The goal is to find the biaxial strain in the (001) plane that brings the mean nearest-neighbour distance of NbAlFe2 (Heusler) to 2.5821 Å, with a tolerance of 0.0020 Å. Each run is a PBE calculation in GPAW 26.7.0. You can only run the calculation at the following settings: -1.5, -0.75, 0, +0.75 and +1.5 %.

Starting at +0.75 %, we obtain 2.5718 Å.

We move to +1.5 %, since the value so far is too low and stretching a crystal usually moves its atoms apart. This run gives 2.5808 Å.

We are within the tolerance now, so the search stops here after two runs.